Search among crystals that contain silicon for a target volume per atom

Which of 11 crystals that contain silicon has a volume per atom of 15.3 Å³, within 0.2 Å³? Candidates were calculated one at a time with SevenNet-0 in SevenNet.

Each candidate's mean atomic mass, known beforehand, is given in the table below.

<table>
<tr><th>candidate</th><th>structure</th><th>mean atomic mass (u)</th></tr>
<tr><td>SiCO4</td><td>P2_1</td><td>17.35</td></tr>
<tr><td>SiO2</td><td>rutile</td><td>20.03</td></tr>
<tr><td>Mg3In2SiO8</td><td>Cm</td><td>32.76</td></tr>
<tr><td>PtSi</td><td>Pnma</td><td>111.58</td></tr>
<tr><td>Si2N2O</td><td>Cmc2_1</td><td>20.04</td></tr>
<tr><td>MgSiN2</td><td>Pna2_1</td><td>20.10</td></tr>
<tr><td>Co2NiPtSi4</td><td>Pm</td><td>60.50</td></tr>
<tr><td>Si3PbO8</td><td>Immm</td><td>34.95</td></tr>
<tr><td>ZrHfCo4Si4</td><td>Cmmm</td><td>61.78</td></tr>
<tr><td>FeNi3Si2</td><td>P-3m1</td><td>48.02</td></tr>
<tr><td>SrSi2</td><td>P4_132</td><td>47.93</td></tr>
</table>

For crystals that contain silicon, a higher mean atomic mass had mostly gone with a larger volume per atom in earlier results, and this was used to decide which candidate to try.

The search began with Si3PbO8, which gave 9.7 Å³. The result was too low. Next came ZrHfCo4Si4, with a higher mean atomic mass of 61.78 u, which gave 13.5 Å³. Too low, so the search moved to a higher mean atomic mass, choosing PtSi at 111.58 u. It gave 15.4 Å³. This was the crystal that was sought, and the search stopped after three runs.